## Identification of a crystal with a specified effective hole mass among crystals of space group R-3m

The search concerns which of 15 crystals of space group R-3m has an effective hole mass of 1.30 mₑ to within 0.02 mₑ. Candidates are evaluated one by one using r2SCAN in VASP 6.6.1. For each candidate, the band gap obtained in earlier calculations is summarised in the table below.

```
candidate  band gap (eV)
B6Bi                1.00
KYSe2               2.37
CsPt2Te3            0.84
HgPb3Se4            0.52
TlBiS2              0.73
B6Sb                2.27
NaAs3               0.32
CsMgBr3             4.50
Hf5GeN8             1.08
AuIrSe2             0.83
Li4SeS              3.49
ScGaIn2N4           1.66
ScAl2CNO            0.43
MgGeO2              1.17
B6As                2.88
```

Among crystals of space group R-3m, a larger effective hole mass has mostly been found together with a larger band gap in earlier work. The selection is guided accordingly. A value of 0.43 mₑ is obtained for ScAl2CNO, the first candidate. A larger band gap is sought next because the value is too low, and CsMgBr3, with a band gap of 4.50 eV, gives 1.29 mₑ. This crystal is therefore the one sought, and the search was ended after two runs.